Which of the crystals that contain boron has the maximum zone-centre phonon frequency without LO shift I want?

I had 11 crystals that contain boron and wanted one with a maximum zone-centre phonon frequency without LO shift of 910 cm⁻¹, give or take 30 cm⁻¹. Using PBE in VASP 6.6.1, I calculated the maximum zone-centre phonon frequency without LO shift for one candidate after another. Here is the mean nearest-neighbour distance of each candidate, as found in earlier calculations.

| candidate | structure | mean nearest-neighbour distance (Å) |
|---|---|---|
| AlBO3 | R-3c | 1.50 |
| NbB2 | P6/mmm | 2.02 |
| VB2 | P6/mmm | 1.92 |
| BPC2 | P222_1 | 1.71 |
| Ga2BAs3 | Imm2 | 2.23 |
| Al3BP4 | P-43m | 2.18 |
| LaBO3 | P2_1/m | 1.59 |
| GaBC | P-6m2 | 1.98 |
| TaB2 | P6/mmm | 2.01 |
| ScBN2 | P4/mmm | 2.11 |
| AlBP2 | R3m | 2.09 |

Among crystals that contain boron, earlier results suggest that a larger mean nearest-neighbour distance mostly goes with a lower maximum zone-centre phonon frequency without LO shift. That gave me a way to choose.

The search opens with Al3BP4, whose maximum zone-centre phonon frequency without LO shift turns out to be 563 cm⁻¹. The result is below the target, so I picked VB2, whose mean nearest-neighbour distance is smaller at 1.92 Å. It gives 922 cm⁻¹. That meets the target of 910 cm⁻¹, so this crystal is the one.